The density of NbTeSe (P3m1) is to be brought to 7.523 g/cm³, within 0.020 g/cm³, by adjusting the biaxial strain in the (0001) plane. All runs use PBE+D3(BJ) in VASP. Results can be obtained at -3.6, -2.4, -1.2 and 0 %. Intermediate or additional settings are not available.

The search begins at 0 %, which gives 7.222 g/cm³.
At this stage the result is too low. It is known that stretching a crystal usually lowers its density. The search therefore moves to −2.4 %, where the value is 7.469 g/cm³.
The direction was correct, though the step was too small. At −3.6 %, further on, the value is 7.524 g/cm³.
This lies within the tolerance, and the search ends here.